Runs with PBE+D3 in SIESTA 5.4.2 were used to locate the pressure at which the density of LiZnSb (P6_3mc) equals 5.56 g/cm³ to within 0.03 g/cm³. Runs are restricted to the following settings: 0, 1.5, 3 and 6 GPa.

At 0 GPa, the first calculation gives 5.26 g/cm³. So far the value is too low. The next setting follows from the fact that pressure raises the density, which points to 1.5 GPa. Its result is 5.42 g/cm³. From the last two runs, a linear estimate lands at about 2.8 GPa. At 3 GPa, the closest setting available, the result is 5.56 g/cm³. With this result inside the tolerance, the search is complete after three runs.